To determine which of 9 films with (10-10) faces that contain phosphorus has a surface energy of 0.830 J/m² (tolerance 0.070 J/m²), successive PBEsol calculations were performed in the unnamed plane-wave code, one candidate at a time. Earlier calculations provide the mean nearest-neighbour distance of each candidate. These are collected in the following table.

```
candidate             crystal structure    film  mean nearest-neighbour distance (Å)
Ga2InP3(10-10)                   P6_3mc  10.2 Å                                 2.37
VP(10-10)                     NiAs type  13.4 Å                                 2.34
Al3In3SbAs3P2(10-10)               P31m   6.2 Å                                 2.44
BaNaP(10-10)                      P-62m  20.4 Å                                 3.04
Mo3P2C(10-10)                       R32   6.2 Å                                 2.20
Mn2P(10-10)                       P-62m  10.4 Å                                 2.28
In6PN5(10-10)                      P31m  16.4 Å                                 2.16
Sr3P2(10-10)                      P-3m1  17.6 Å                                 2.97
Ni6Ge2P(10-10)                    P-62m  21.2 Å                                 2.27
```

In previous work on films with (10-10) faces that contain phosphorus, crystals with a larger mean nearest-neighbour distance were found for the most part to have a lower surface energy. This observation informed the order in which candidates were examined.

1. We began with VP(10-10), for which the surface energy was calculated to be 1.926 J/m².
2. The result lies above the target. The next candidate, Sr3P2(10-10), has a larger mean nearest-neighbour distance (2.97 Å) and gave 1.085 J/m².
3. Since the value was too high, BaNaP(10-10) was calculated next, its mean nearest-neighbour distance of 3.04 Å being larger. The result was 0.627 J/m².

On the basis of the results obtained so far and the rule that guided the search, the sought crystal should have a mean nearest-neighbour distance between 2.97 Å and 3.04 Å. None of the untried candidates falls within this range. The closest value found was that of BaNaP(10-10), at 0.627 J/m².